## Finding a wanted change in volume per atom among magnesium-doped crystals that contain nitrogen

Among 16 magnesium-doped crystals that contain nitrogen, one with a change in volume per atom of 1.140 % is sought. The tolerance is 0.090 %. Candidates are calculated one after the other with PBEsol in VASP.

Earlier calculations supply the distance to the site's neighbours. The table gives it for every candidate.

```
candidate,crystal structure,defect,mean distance to neighbours (Å)
YSc2N3,I4/mmm,"Mg-doped, cell of 30 atoms",2.37
GaIn5N6,P31m,"Mg-doped, cell of 36 atoms",2.12
AlGa3P2N2,P3m1,"Mg-doped, cell of 32 atoms",2.17
Ga3AlN4,P-43m,"Mg-doped, cell of 32 atoms",2.04
YScIn2N4,Pmmm,"Mg-doped, cell of 32 atoms",2.33
Al2GaIn3N6,Cm,"Mg-doped, cell of 36 atoms",2.10
YScAl2N4,P2/m,"Mg-doped, cell of 32 atoms",2.27
ScInN2,R-3m,"Mg-doped, −2% biaxial strain in the (0001) plane, cell of 28 atoms",2.28
Sc2InN3,P-3m1,"Mg-doped, cell of 36 atoms",2.28
Ga4PN3,P3m1,"Mg-doped, cell of 32 atoms",2.05
GaAlN2,R3m,"Mg-doped, cell of 28 atoms",2.05
InN,wurtzite,"Mg-doped, cell of 36 atoms",2.10
Al2PN,P3m1,"Mg-doped, +1% biaxial strain in the (0001) plane, cell of 36 atoms",2.01
Al5Ga3N8,Pm,"Mg-doped, cell of 32 atoms",2.05
AlN,wurtzite,"Mg-doped, −0.5% biaxial strain in the (0001) plane, cell of 36 atoms",2.03
AlGa2AsN2,P3m1,"Mg-doped, cell of 24 atoms",2.12
```

The candidates are magnesium-doped crystals that contain nitrogen. For such magnesium-doped crystals that contain nitrogen, earlier results link a larger distance to the site's neighbours with a smaller change in volume per atom in most cases. The choice relies on this link.

The opening candidate is Mg-doped AlGa3P2N2, with a result of 0.229 %. The result is too low. Next comes Mg-doped GaAlN2, with a smaller distance to the site's neighbours of 2.05 Å. Its value is 1.578 %. The result is too high. Next comes Mg-doped Al2GaIn3N6, with a larger distance to the site's neighbours of 2.10 Å. Its value is 1.157 %. It matches the target of 1.140 %. The search stops after three runs.